Among 10 crystals of space group Imm2, we look for an electron–phonon coupling constant of 0.8, within 0.1. One candidate at a time, PBEsol calculations in the unnamed plane-wave code give the electron–phonon coupling constant.

We start from the Drude plasma energy of each candidate, which earlier calculations provide. These values appear in the table below.

| candidate | Drude plasma energy (eV) |
|---|---|
| VMoN2 | 5.0 |
| ZrHfTiN3 | 7.5 |
| TiTaNbC3 | 6.4 |
| TaWN2 | 5.4 |
| VWN2 | 5.2 |
| NbMoN2 | 5.0 |
| Ti2RuMoN2 | 3.1 |
| TaWC2 | 4.5 |
| ZrHf2CN2 | 7.1 |
| WMoC2 | 3.8 |

Earlier results for crystals of space group Imm2 show that those with a higher Drude plasma energy mostly have a larger electron–phonon coupling constant. We use this to guide the choice. We start with NbMoN2, which gives 0.5. We need a higher result, so we take ZrHfTiN3, with a higher Drude plasma energy of 7.5 eV. The calculation gives 0.8. This crystal meets the target of 0.8, so the search ends after two runs.